In this example we had 13 crystals that contain sulfur and wanted to find one with a band gap of 2.585 eV, within 0.100 eV. We calculated the band gap with rev-vdW-DF2 in Quantum ESPRESSO 7.5, one candidate at a time. Before these calculations, the crystal structures had been relaxed with PBEsol. We already had the mean atomic mass of all candidates, as shown in the table below.

| candidate | structure | mean atomic mass (u) |
|---|---|---|
| Rb2S | antifluorite | 67.7 |
| CdS | wurtzite | 72.2 |
| ZnS | wurtzite | 48.7 |
| Mg3PbS4 | R3m | 51.0 |
| Zn2SeS | P3m1 | 60.4 |
| ZnHg3S4 | Cm | 99.4 |
| Al4SeS3 | Pm | 35.4 |
| Mg2CdS3 | Cmc2_1 | 42.9 |
| Pb5Te2Se2S | Imm2 | 148.1 |
| Pb5Te2SeS2 | R3m | 143.4 |
| Ga4SeS3 | Pm | 56.8 |
| MgS | wurtzite | 28.2 |
| Ge5Te2Se2S | Imm2 | 80.8 |

Among crystals that contain sulfur, a higher mean atomic mass had mostly gone together with a smaller band gap in earlier results. This pattern helped us decide which candidate to try.

Our first calculation was for MgS, which gave 3.399 eV.

This was too high, so next we chose a crystal with a higher mean atomic mass: Zn2SeS, whose mean atomic mass is 60.4 u. It gave 1.355 eV.

A straight line through the last two results gave about 41.0 u for the mean atomic mass we needed. The closest candidate still available was Mg2CdS3, at 42.9 u, and it gave 2.579 eV.

This crystal met the target of 2.585 eV within the tolerance, so we stopped.